Which of 10 crystals that contain sulfur has a band gap of 1.5 eV within 0.1 eV? Candidates are calculated one after the other with AM05 in VASP.

Values of formation energy for each candidate, from earlier calculations, are listed below.

| candidate | structure | formation energy (eV/atom) |
|---|---|---|
| GaCuS2 | I-42d | -0.555 |
| MgS | zinc blende | -1.325 |
| VCu3Se2S2 | Cmm2 | -0.526 |
| Cd4Se3S | Pm-3m | -0.444 |
| TaNbS8 | P422 | -0.548 |
| Cd4TeSe2S | Pm | -0.524 |
| VCu3SeS3 | R3m | -0.552 |
| AlGaAg2S4 | I-4 | -0.577 |
| Ga2GeS | I-42d | -0.274 |
| GaCuTeS | Cc | -0.368 |

For crystals that contain sulfur, earlier results indicate that a higher formation energy mostly goes with a smaller band gap. The next candidate is chosen on this basis.

For Cd4Se3S, the first candidate, the calculated band gap is 0.0 eV. Too low. Moving to a lower formation energy, the next run is AlGaAg2S4 (formation energy -0.577 eV/atom), with a result of 1.5 eV. The crystal therefore matches the target, and no further candidates are needed.